The question here is at which pressure the reflectance at 589 nm of CO2 (rutile) reaches 3.2 %, within 0.1 %. Calculations with HSE06+D3 in VASP 6.6.1 are used to answer it. Calculations are available only at the following settings: 0, 2, 4 and 8 GPa.

We begin at 8 GPa and obtain 5.3 %. Starting at the limit of the range, the first run gave too high a value. The remaining settings all lie on one side of it. Of these, 2 GPa comes next. Its run gives 4.1 %. Since the last step helped but fell short, we take a further step to 0 GPa, which gives 3.3 %. The result lies within the tolerance of the target value, so no further runs are needed.

It is useful to see these runs side by side, so the table below repeats each of them in the order in which it was made.

| pressure (GPa) | reflectance at 589 nm (%) |
|---|---|
| 8 | 5.3 |
| 2 | 4.1 |
| 0 | 3.3 |